Calculations with rigid-ion Morse in LAMMPS are used to determine the biaxial strain in the (010) plane at which SiGeSn2O8 (Cmm2) attains a volume per atom of 10.56 Å³, to within 0.03 Å³. Runs are possible at no settings other than -1.5, 0, +1.5 and +3 %, so the question can be answered only to within the spacing of this set.

The search opens with a run at 0 %, which gives 10.35 Å³. It is known that stretching a crystal usually gives it more volume. With the current value too low, this fixes the side on which the search must continue, and the run with +3 % returned 10.80 Å³. The last two runs, joined by a straight line, suggest that the target is reached at about +1.4 %. We therefore take +1.5 %, the nearest setting, and obtain 10.57 Å³. This meets the target 10.56 Å³ within the tolerance, which concludes the search after three runs.